This entry follows a search among 11 crystals that contain aluminium for an isotopically pure lattice thermal conductivity at 300 K of 30.3 W/(m K), to within 0.8 W/(m K). Each candidate was calculated in turn with PET-OMat-S+D3(BJ) in UPET. The transverse speed of sound of each candidate is known from earlier calculations and listed below.

```
candidate     structure  transverse speed of sound (km/s)
AlInAs2           P-4m2                              2.54
Al2InSbP2          Imm2                              2.76
Al5InP6            C222                              3.92
Al2BAsP2          I-4m2                              4.09
Al2InAsP2          Imm2                              3.19
AlGa2AsP2            Cm                              3.38
NbAlO4            I-4m2                              3.76
AlGaIn2Sb4        P-4m2                              2.00
AlAgHg2Te4        I-42m                              1.44
Al4Sb2AsP         I-42m                              3.02
AlP         zinc blende                              4.48
```

The choice is guided by earlier results for crystals that contain aluminium. In these, crystals with a higher transverse speed of sound mostly also have a higher isotopically pure lattice thermal conductivity at 300 K.

A first calculation for Al2InAsP2 yields an isotopically pure lattice thermal conductivity at 300 K of 23.4 W/(m K). Below the target, so the search turns to a higher transverse speed of sound. For AlGa2AsP2, with a transverse speed of sound of 3.38 km/s, the result is 30.4 W/(m K). This crystal meets the target of 30.3 W/(m K) and is the one we wanted. The search took two runs.